This search seeks the pressure for which HfSnO4 (P-4m2) has a lattice parameter c of 5.089 Å, with a tolerance of 0.010 Å. Each run is a PBEsol calculation performed in ABINIT. Calculations are available only at the following settings: 0, 5, 10, 15 and 20 GPa.

The initial setting is 0 GPa. This gives 5.313 Å.

The result up to this point is too high. Given that pressure usually shortens the lattice parameters, the setting 10 GPa is examined next. It gives 5.182 Å.

According to a linear estimate based on the last two runs, the target should be met at about 17.1 GPa. At 15 GPa, the nearest setting that can be used, the result is 5.130 Å.

A linear estimate from the last two runs places the target near 18.9 GPa. The closest setting available is 20 GPa, which yields 5.086 Å.

This is within the tolerance around the target, and no further runs are needed. The search required four runs in total.